Searching over pressure for a target minimum direct gap in Sr2TiPbO6 (Amm2)

At which pressure does the minimum direct gap of Sr2TiPbO6 (Amm2) come to 1.97 eV, within 0.02 eV? I answered this with PBE calculations in CP2K. Runs can be done at 0, 3, 6, 9 and 12 GPa and at no other setting.

At 0 GPa, the first run gave 1.59 eV. My first run used a setting at one end of the available range, and its value was already too low. That left only the settings on one side, so I ran 3 GPa next, which gave 1.77 eV. Following a straight line through the last two runs leads to about 6.3 GPa. The nearest available setting, 6 GPa, gave 1.88 eV. A straight line through the last two runs reaches the target at about 8.5 GPa. The nearest setting available is 9 GPa, and it gave 1.96 eV. Since this lies within the tolerance, no further runs were needed. The search took four runs in total.